The question is at which biaxial strain in the (0001) plane the basal-plane Drude plasma energy of CoPtO2 (R-3m) reaches 5.481 eV, within 0.006 eV. I approached it with PBEsol calculations in VASP. It should be said that the calculations are restricted to 0, +1.5, +3 and +4.5 %.

At 0 %, the calculation gives 5.541 eV.

With the first run at the end of the available range giving a value that is too high, all remaining settings lie on one side of it. Of these, +1.5 % is tried next and gives 5.519 eV.

Linearly, the target would be reached at about +4.1 %. The nearest setting available is +4.5 %, and it yields 5.425 eV.

A straight line through the last two runs reaches the target at about +2.7 %. The nearest available setting is +3 %, which gave 5.483 eV.

The result is within the tolerance, which ends the search after four runs.